**Screening crystals of two elements for a target band gap**

This brief records a search among 10 crystals of two elements for a band gap of 0.531 eV (tolerance 0.060 eV). Each candidate is calculated in turn with VASP 6.6.1 at the revTPSS level. The crystal structures had been relaxed beforehand with PBE+D3(BJ).

The candidates and their mean atomic mass, which is already known, are given below.

```
candidate,structure,mean atomic mass (u)
HfTe2,CdI2 type,144.6
MoSe2,P6_3/mmc,84.6
FeSe2,Pnnm,71.3
HfS2,P6_3/mmc,80.9
FeSe2,P6_3/mmc,71.3
HfSe2,P6_3/mmc,112.1
GaS,P6_3mc,50.9
PtO2,CdI2 type,75.7
Sb2S3,R-3m,67.9
GaS,R3m,50.9
```

For crystals of two elements, previous results indicate that the band gap is mostly smaller where the mean atomic mass is higher. The choice of candidates is guided accordingly.

1. The first candidate is HfS2, with a band gap of 0.000 eV.
2. The result is too low, so a crystal with a lower mean atomic mass is taken next: GaS (P6_3mc), with a mean atomic mass of 50.9 u. It gives 1.530 eV.
3. Since the value exceeds the target, the next candidate has a higher mean atomic mass. This is FeSe2 (Pnnm) (71.3 u), which yields 0.548 eV.

With this result inside the tolerance, the crystal is identified and the search stops.